The search covered 15 crystals that contain scandium, and the aim was a band gap of 0.75 eV, within 0.04 eV. The band gap was obtained for each candidate in turn with LDA in FLEUR. The calculations started from structures that had already been relaxed with rev-vdW-DF2.

The mean atomic mass of each candidate was already known and is listed in the following table.

| candidate | mean atomic mass (u) |
|---|---|
| Sc4GeTe7 (P-3m1) | 95 |
| ScSnSbTe4 (R3m) | 114 |
| ScInGe2Te5 (P3m1) | 105 |
| ScGe2SbS5 (P3m1) | 52 |
| Sc2Pb2Se5 (P-3m1) | 100 |
| ScGaGe2Te5 (P3m1) | 100 |
| Sc2GeSb2Te7 (P-3m1) | 108 |
| Sc2Ge2S5 (P-3m1) | 44 |
| Sc2Ge2Se5 (P-3m1) | 70 |
| Sc2Ge2O5 (P-3m1) | 35 |
| ScInGeTe4 (R3m) | 106 |
| ScBN2 (R3m) | 21 |
| ScGe2SbTe5 (P3m1) | 106 |
| Sc2Ge2Te5 (P3m1) | 97 |
| Sc2GeSb2Se7 (P-3m1) | 80 |

Previous results had indicated that, among crystals that contain scandium, a higher mean atomic mass usually meant a smaller band gap, and candidates were chosen with this in view.

The first crystal calculated was Sc4GeTe7. Its band gap came out at 0.35 eV. Since the result was too low, the search moved to Sc2GeSb2Se7, a crystal with a lower mean atomic mass of 80 u. Its value was 0.36 eV. Too low a value led to Sc2Ge2Se5, whose mean atomic mass of 70 u was lower. The calculation gave 0.71 eV. This result met the target of 0.75 eV within the tolerance, so the crystal sought had been identified after three runs.